It is to be determined at which share of Ir replaced by Rh a net spin moment per atom of 1.348 μB ± 0.005 μB is obtained for Co3Ir (P-6m2). revPBE calculations are run in FLEUR for this. The crystal structures had been relaxed with PBE before these calculations. No settings other than 0, 33.3, 66.7 and 100 % are accessible for the runs.

A first run at 66.7 % gives 1.428 μB.

This is too high, and with one run it is not yet known which way to go. A second run is made at 0 %, giving 1.347 μB.

The result lies close enough to the target, and no further runs are needed. In total, two runs were made.

About 0.8 % is obtained by interpolation as the setting for exactly 1.348 μB.